### Finding the pressure at which Ta3VO10 (Pm) reaches a target density

At which pressure the density of Ta3VO10 (Pm) comes to 6.743 g/cm³, within 0.020 g/cm³, is settled here by calculations with revPBE+D3(BJ)-ATM in the unnamed code. Only the settings 0, 2.5, 5 and 10 GPa were available for the runs.

First, 0 GPa is tried, giving 6.566 g/cm³. It is known that pressure raises the density. With the present value too low, the next run therefore uses 5 GPa, which yields 6.753 g/cm³.

With this value inside the tolerance, the search is complete after two runs. Exactly 6.743 g/cm³ would follow, by interpolation between the runs, at about 4.73 GPa.